## Locating a desired longitudinal speed of sound among crystals that contain zinc

The question here is which of 11 crystals that contain zinc has a longitudinal speed of sound of 3.5 km/s, within 0.1 km/s. I calculated the longitudinal speed of sound for one candidate at a time with Stillinger-Weber in LAMMPS 22 Jul 2025. The following table gives the known mean atomic mass for every candidate.

\begin{tabular}{lrr}
\hline
candidate & structure & mean atomic mass (u) \\
\hline
CdZnS2 & I-42d & 60.48 \\
Zn2Cd4Se3S3 & P3m1 & 76.12 \\
ZnCd5SeS5 & P3m1 & 72.23 \\
Zn4Te2SeS & P3m1 & 78.47 \\
ZnCd3HgTe4Se & C222 & 119.26 \\
Zn2Cd3TeSeS3 & P1 & 77.07 \\
Zn3HgTe4 & Cm & 113.39 \\
ZnCd3Te2SeS & Pmm2 & 96.11 \\
Zn6TeSeS4 & P3m1 & 60.59 \\
Zn3CdTe2Se2 & Pm & 90.21 \\
Zn2CdTe3 & P3m1 & 104.33 \\
\hline
\end{tabular}

The choice was guided by earlier results for crystals that contain zinc, in which a higher mean atomic mass mostly came with a lower longitudinal speed of sound. A first calculation for ZnCd3Te2SeS gave 4.0 km/s. As the result was above the target, the next candidate needed a higher mean atomic mass. Zn3HgTe4, with 113.39 u, gave 3.5 km/s. This crystal is the one that was sought, and the search ended after two runs.